Adjusting the strain along [111] under uniaxial stress to set the volume per atom of GaSb (zinc blende)

For GaSb (zinc blende), the aim was to find the strain along [111] under uniaxial stress at which the volume per atom came to 28.91 Å³, to within 0.02 Å³. This was done by calculations with PET-MAD-S 1.6, using UPET. No settings other than 0, +0.75, +1.5 and +2.25 % could be used for the runs.

A first run was made at +1.5 %. It gave 29.18 Å³. The current result was too high. As stretching a crystal usually gives it more volume, the setting was moved to +0.75 %, where the value came out at 29.04 Å³. A straight line through the two most recent runs met the target at roughly +0.05 %. Since 0 % was the nearest available setting, it was taken next. It gave 28.91 Å³. This result met the target of 28.91 Å³ within the tolerance, which ended the search after three runs.